In this example we ask at which biaxial strain in the (0001) plane the mean nearest-neighbour distance of Na2Be3S4 (P-6m2) reaches 2.2241 Å, within 0.0020 Å. We answer the question with calculations using PBEsol in VASP. The available settings are limited to -1.2, 0, +1.2 and +2.4 %, and the answer must be sought among these.

We begin at 0 % and obtain 2.2093 Å. Our result is too low, and we use what is known to decide the next step. As stretching a crystal usually moves its atoms apart, the appropriate setting is +1.2 %. With it we obtain 2.2252 Å. This is within the tolerance of the target, so the search ends here after two runs. An interpolation between the runs suggests that the value of exactly 2.2241 Å corresponds to roughly +1.12 %.